To find the share of In replaced by Ga at which the volume per atom of In (I4/mmm) is 18.6 Å³, within 0.4 Å³, I ran a series of calculations with r2SCAN-L in VASP. I should add that I can only run the calculations at 0, 37.5, 87.5 and 100 % and at nothing in between.

The first run, at 0 %, gave 26.9 Å³. With the first run at the very end of the range and its value too high, there was just one direction left to go. 37.5 % came next and gave 24.1 Å³. The change was in the right direction, only too small, so I moved further to 100 %. That gave 18.4 Å³. Since this lies within the tolerance, the search was complete after three runs.